The question here is the strain along [0001] under uniaxial stress at which the volume per atom of HfB2 (P6/mmm) comes to 9.67 Å³, within 0.01 Å³. It is answered by calculations with PET-OMAD-S in UPET 0.3.1. Calculations can be done at -2.4, -1.6, -0.8 and 0 % and at no other setting.

A first calculation at 0 % yields 9.75 Å³.

It is known that stretching a crystal usually gives it more volume. With the current value too high, the search continues at -1.6 %, which yields 9.66 Å³. The result lies close enough to 9.67 Å³, so the search stops after two runs.